Which of 12 crystals of space group Cmmm has a phonon-limited resistivity at 300 K of 16.02 μΩ cm, within 0.50 μΩ cm? The phonon-limited resistivity at 300 K is computed one candidate at a time with PBEsol in the unnamed plane-wave code. Earlier calculations give the Fermi velocity of each candidate:

```json
[
  {"candidate": "Nb3Au", "mean Fermi velocity (×10⁵ m/s)": 4.7},
  {"candidate": "TiMo", "mean Fermi velocity (×10⁵ m/s)": 4.6},
  {"candidate": "NbWMo2", "mean Fermi velocity (×10⁵ m/s)": 7.2},
  {"candidate": "AgMo3", "mean Fermi velocity (×10⁵ m/s)": 5.9},
  {"candidate": "WMo", "mean Fermi velocity (×10⁵ m/s)": 7.8},
  {"candidate": "TaW", "mean Fermi velocity (×10⁵ m/s)": 6.6},
  {"candidate": "VW", "mean Fermi velocity (×10⁵ m/s)": 5.1},
  {"candidate": "NbCo2Mo", "mean Fermi velocity (×10⁵ m/s)": 4.1},
  {"candidate": "TaCo2Mo", "mean Fermi velocity (×10⁵ m/s)": 4.0},
  {"candidate": "Nb3Ag", "mean Fermi velocity (×10⁵ m/s)": 4.5},
  {"candidate": "NbW", "mean Fermi velocity (×10⁵ m/s)": 7.7},
  {"candidate": "NiCu3", "mean Fermi velocity (×10⁵ m/s)": 4.6}
]
```

Among crystals of space group Cmmm, those with a higher Fermi velocity have mostly had a lower phonon-limited resistivity at 300 K in earlier results. That guides which candidate to try.

I started with NbWMo2. Its phonon-limited resistivity at 300 K comes out as 4.81 μΩ cm. Fell short. Next, Nb3Ag, whose Fermi velocity is lower at 4.5 ×10⁵ m/s, gives 17.07 μΩ cm. Joining the last two results by a straight line, the target falls at a Fermi velocity of about 4.7 ×10⁵ m/s. Next is Nb3Au, at 4.7 ×10⁵ m/s: 15.91 μΩ cm. This crystal fits, so the search stops.